I tried to determine the pressure at which Si (diamond) reaches a maximum zone-centre phonon frequency without LO shift of 518.0 cm⁻¹, allowing a deviation of 2.0 cm⁻¹. All runs were done with PBE in ABINIT. My calculations are limited to the settings 0, 1.5, 3, 4.5 and 6 GPa.

My first run, at 0 GPa, gave 503.2 cm⁻¹. I began with the extreme setting, but the value it gave was too low. All remaining settings lay on one side of it. With 3 GPa I obtained 519.1 cm⁻¹. That is close enough to the target of 518.0 cm⁻¹, and the search ended after two runs. If I interpolate between the runs, exactly 518.0 cm⁻¹ would be reached at about 2.79 GPa.